# Biaxial strain in the (10-10) plane required for a target volume per atom in ZrCdO3 (R3c)

Goal: a volume per atom of 13.05 Å³ for ZrCdO3 (R3c), within 0.01 Å³, set by biaxial strain in the (10-10) plane. All runs are AM05 calculations in SIESTA 5.4.2. The available settings are limited to -0.5, 0, +0.5 and +1 %. No other values can be run.

Run 1 is at 0 %: 12.98 Å³.

The current value is too low, and stretching a crystal usually gives it more volume. The search therefore moves to +1 %. The result there is 13.12 Å³.

A linear estimate from the last two runs puts the target at about +0.50 %. The run at +0.5 %, the closest setting, gives 13.05 Å³.

This is close enough to 13.05 Å³. The search is complete.